Calculations with PBEsol in GPAW 26.7.0 are used to find the biaxial strain in its plane that brings the film height of Hf4Se3S5 (single layer) to 3.169 Å within 0.007 Å. Only the following settings can be evaluated: -2.4, -1.2, 0, +1.2 and +2.4 %.

The first run, at 0 %, gives 3.247 Å. This is above the target. As a single run does not show in which direction to move, a second run is made at +2.4 %. It gives 3.171 Å. The result agrees with the target of 3.169 Å within the tolerance, so no further runs are needed.